Tuning the volume per atom of BaO (NiAs type) by biaxial strain in the (0001) plane

We seek the biaxial strain in the (0001) plane at which BaO (NiAs type) has a volume per atom of 20.851 Å³, to within 0.030 Å³. The volume per atom is calculated with PBE+SOC using SIESTA 5.4.2. Consider only -1, -0.5, 0, +0.5 and +1 %, since runs at any other setting are not possible here.

Start with +1 %. The result is 21.265 Å³.

With the value too high, the next setting is chosen on the side indicated by the fact that stretching a crystal usually gives it more volume. This is 0 %, and the result is 20.924 Å³.

The change was in the right direction but insufficient. Continuing to −1 % gives 20.586 Å³.

Between −1 % and 0 % the value passes the target, so the next setting is −0.5 %. The result is 20.754 Å³.

No available setting meets the tolerance. The target 20.851 Å³ falls between the results for −0.5 % and 0 %, which are adjacent settings. The closest result is 20.924 Å³, at 0 %. A straight line between the two results gives about −0.21 % for the target.